There are 13 crystals that contain bismuth to choose from. We want one with a formation energy of -2.0108 eV/atom, give or take 0.1000 eV/atom. Each candidate is calculated in turn with PBEsol in VASP.

For each candidate, the mean nearest-neighbour distance comes from earlier calculations. They are listed here.

```
candidate   structure  mean nearest-neighbour distance (Å)
InNi3Cu3Bi         Pm                               2.5511
Ga3BiSbP         P3m1                               2.5212
Cd3BiP           Cmme                               2.6961
In2BiSe4       P4/nnc                               2.6592
Bi4SbIO4         C2/m                               2.4974
ScAl2BiO6      P4/mmm                               1.9795
Ba2PbBi2       Cmc2_1                               3.2574
Ca2ScBiO6      P4/mmm                               2.1594
TlBiTe2        I4/mcm                               3.1654
Ta3BiN4O4          Cm                               1.9673
CuAg5Bi2           Pm                               2.8225
BiAsO4           Cmmm                               1.9337
In5TlBi6        P-4m2                               3.1407
```

For crystals that contain bismuth, earlier results point one way. When the mean nearest-neighbour distance is larger, the formation energy is mostly higher too. That helps decide which candidate to try. We start with In5TlBi6. The result is -0.0081 eV/atom. That is too high. So the next crystal should have a smaller mean nearest-neighbour distance. We pick Ca2ScBiO6, with 2.1594 Å. It gives -2.3333 eV/atom. Too low. Ga3BiSbP has a larger mean nearest-neighbour distance, namely 2.5212 Å, so it comes next. It gives -0.0657 eV/atom. To bring the value down, we need a smaller mean nearest-neighbour distance. Bi4SbIO4 has 2.4974 Å and gives -0.9319 eV/atom. The search has not found the crystal it was after. Its mean nearest-neighbour distance should be between 2.1594 Å and 2.4974 Å, judging by the results so far and by the rule that steered the search. None of the candidates not yet tried lies there. The nearest result was for Ca2ScBiO6, at -2.3333 eV/atom.